Which biaxial strain in the (001) plane gives CaS (rock salt) a volume per atom of 22.894 Å³ within 0.050 Å³? Runs with PBEsol in Quantum ESPRESSO 7.5 answer this. Of all settings, only 0, +0.8, +1.6 and +2.4 % can be used for runs.

Starting at 0 %, the result is 22.326 Å³.

The result is too low, and stretching a crystal usually gives it more volume. The search therefore continues with +1.6 %, giving 22.926 Å³.

That matches 22.894 Å³ within tolerance, and the search stops here, after two runs.

Exactly 22.894 Å³ lies at about +1.515 %, interpolated between runs.